We search 12 crystals that contain silicon for a maximum zone-centre phonon frequency without LO shift of 266.12 cm⁻¹, within 30.00 cm⁻¹, calculating one candidate after another with PBE as implemented in Quantum ESPRESSO 7.5.

For guidance, the table below gives the known mean atomic mass of every candidate.

```
candidate,mean atomic mass (u)
ZnSiN2 (Pna2_1),30.4
HfNiSi (half-Heusler),88.4
Si4SnC5 (I-4m2),29.1
TiSiC2 (P6_3mc),25.0
SiAs2O7 (P6_3/m),29.0
Ba2Si (antifluorite),100.9
PtMoSi (half-Heusler),106.4
CrSi2 (P6_422),36.1
SiGe (Imm2),50.4
HfMo2Si2 (I4/mmm),85.3
SnSiO4 (I4_1/amd),35.1
Si3Sn (R3m),50.7
```

For crystals that contain silicon, a higher mean atomic mass has mostly gone along with a lower maximum zone-centre phonon frequency without LO shift in earlier results. That trend guides which candidate to try. The search opens with ZnSiN2, and its maximum zone-centre phonon frequency without LO shift is 911.05 cm⁻¹. That is too high, so we turn to a crystal with a higher mean atomic mass: Ba2Si, whose mean atomic mass is 100.9 u. It gives 155.98 cm⁻¹. A linear estimate through the two most recent results gives a mean atomic mass of about 90.6 u. Of the candidates still available, HfNiSi lies nearest at 88.4 u, and its result is 295.52 cm⁻¹. So this crystal is the one sought, found in three runs.